At what biaxial strain in the (001) plane does the volume per atom of Cd2SeSO8 (Amm2) come to 14.245 Å³, within 0.020 Å³? Calculations with PBE in GPAW provide the answer. Only a fixed set of settings could be run, namely -1.6, -0.8, 0, +0.8 and +1.6 %.

My first calculation was made at 0 % and gave 14.460 Å³. The last result was too high, and because stretching a crystal usually gives it more volume, the following run used -0.8 %. It returned 14.345 Å³.

A linear estimate from the last two results puts the target near -1.50 %. I used the closest available setting, -1.6 %, which gave 14.235 Å³. This is within the tolerance, so the search ended there after three runs.